Finding the share of Al replaced by In that gives Al4Sb3As (Amm2) a chosen mean nearest-neighbour distance

The mean nearest-neighbour distance of Al4Sb3As (Amm2) is to be brought to 2.7085 Å, within 0.0090 Å, by a suitable choice of share of Al replaced by In. The calculations use PBEsol in the unnamed plane-wave code. For this question the available settings are 0, 25, 50, 75 and 100 %. No other values can be computed.

The first run, at 0 %, gives 2.5696 Å. A result below the target from the first run, made at an extreme setting, leaves only one side of the range to explore. The search therefore moves to 50 %, where the value is 2.6265 Å.

That step was in the right direction but too small, and the next run is at 75 %. It yields 2.6879 Å. The result approached the target but fell short, so the search continues at 100 %, which gives 2.7336 Å. The search ends without a match. The target, 2.7085 Å, lies between the results of the neighbouring settings 75 % and 100 %, and both miss it by more than the tolerance. The nearest is 75 % at 2.6879 Å, and linear interpolation places the target near 86 %.